Finding the biaxial strain in the (001) plane at which Ta2VC3 (I4/mmm) reaches a chosen density

The aim here is to find the biaxial strain in the (001) plane at which the density of Ta2VC3 (I4/mmm) reaches 11.72 g/cm³, within 0.02 g/cm³. This is done with calculations using revTPSS in VASP. Only a fixed set of settings is available for the runs, namely -0.75, 0, +0.75 and +1.5 %.

Starting at 0 %, the calculated value is 11.87 g/cm³. At this stage the value is too high. Since stretching a crystal usually lowers its density, the search moved to +1.5 %, and the calculation there gave 11.58 g/cm³.

Drawing a straight line through the last two results puts the target at about +0.78 %. The closest available setting is +0.75 %, and there the value is 11.72 g/cm³. This meets the target of 11.72 g/cm³ within the tolerance, and the search ends.